We have 11 crystals of four elements, and we want the one whose formation energy comes to −0.41 eV/atom, give or take 0.08 eV/atom. Each candidate gets its own AM05 calculation in SIESTA 5.4.2.

The table below lists the volume per atom for each candidate, taken from earlier calculations.

| candidate | structure | volume per atom (Å³) |
|---|---|---|
| Li2TiMoO6 | R3 | 10.6 |
| Mg4ZnCdO6 | P-3m1 | 10.2 |
| Sr2ZrNbO6 | P4/mmm | 13.6 |
| TlBiSeS | C2/m | 28.4 |
| Li2GaRhO4 | P-3m1 | 11.4 |
| Ag2PdGeO4 | I-4m2 | 12.1 |
| K2TaSbO6 | Fm-3m | 12.8 |
| Ag2PdSiO4 | I-4m2 | 11.7 |
| Na2TaNbS6 | R3 | 22.4 |
| Mg3ZnSi2O8 | R-3m | 9.6 |
| TaNb2CO2 | Cm | 11.0 |

Earlier results give a useful rule for crystals of four elements: where the volume per atom is larger, the formation energy is mostly higher as well. We let this guide the choice. First up is Sr2ZrNbO6, with a formation energy of −3.16 eV/atom. With the value below the target, TlBiSeS is tried next for its larger volume per atom of 28.4 Å³. The result is −0.46 eV/atom. So this crystal is the one we wanted, and we are done.